Selection of a crystal with a required Young's modulus from crystals that contain germanium

Which of 11 crystals that contain germanium has a Young's modulus of 39 GPa, to within 4 GPa? Candidates are calculated one after another with LDA in CP2K.

Previous calculations give the following values of the mean nearest-neighbour distance for the candidates.

```
candidate,structure,mean nearest-neighbour distance (Å)
Ge7C,Pmn2_1,2.1992
ZrGeTe,P4/nmm,2.8229
ZnGeSb2,I-42d,2.5990
GeBi2I2,R-3m,3.0307
Ge2SnSe3,P3m1,2.7100
GaInGe2Te6,P312,2.5976
In2GeTe3S,R3m,2.7854
ScGeBiTe4,R3m,2.9111
Si6GeSn5,Cm,2.4375
MgGeN2,R3m,1.8542
Al2Ge2Te5,P-3m1,2.8150
```

Earlier results for crystals that contain germanium show that those with a larger mean nearest-neighbour distance mostly have a lower Young's modulus. This trend guides the choice of the next candidate.

The search begins with Ge2SnSe3, for which the calculated Young's modulus is 81 GPa.

Too high, so GeBi2I2 is tried next, with a larger mean nearest-neighbour distance of 3.0307 Å. Its result is 41 GPa.

This is close enough to the target of 39 GPa, and the search concludes with this crystal after two runs.